# Looking through crystals of two elements for the target maximum zone-centre phonon frequency without LO shift

Which of 12 crystals of two elements reaches a maximum zone-centre phonon frequency without LO shift of 431.4 cm⁻¹, within 9.0 cm⁻¹? We compute candidates one by one using PBEsol in the unnamed code.

The mean nearest-neighbour distances of the candidates come from earlier calculations and are listed below.

```
candidate    structure  mean nearest-neighbour distance (Å)
CuIr              Pmmn                               2.5770
Si5Sn7              C2                               2.5382
Co2W       cubic Laves                               2.4431
Cu7Pd            Fm-3m                               2.5550
CuAu2           I4/mmm                               2.6593
Zn2Al7           P-31m                               2.8032
Sc2Se3           P-3m1                               2.6320
Al2O3             C2/m                               1.7913
RuSi              Pnma                               2.4352
AgPt              R-3m                               2.7665
Nb2Mo3            C2/m                               2.7300
Cr3Ga            Pm-3n                               2.3343
```

Within crystals of two elements, earlier results show that a larger mean nearest-neighbour distance mostly means a lower maximum zone-centre phonon frequency without LO shift. The search relies on this rule for these crystals only.

Si5Sn7 goes first, with a maximum zone-centre phonon frequency without LO shift of 413.5 cm⁻¹. Below target, so a smaller mean nearest-neighbour distance is next: Co2W (2.4431 Å) gives 430.8 cm⁻¹. That matches 431.4 cm⁻¹, and the search ends with this crystal after two runs.